Finding the right share of Sc replaced by Al for a target longitudinal speed of sound in ScN (rock salt)

For ScN (rock salt), I searched for the share of Sc replaced by Al that sets its longitudinal speed of sound to 10.5 km/s, within 0.1 km/s, using PBEsol in Quantum ESPRESSO. The settings available to me were limited to 0, 25, 50, 75 and 100 %.

At 75 %, the result is 11.0 km/s.
Since the value is too high and one run cannot show the direction, I added a run at 50 %. It gives 10.5 km/s.
That is close enough to the target of 10.5 km/s, so the search ends after two runs.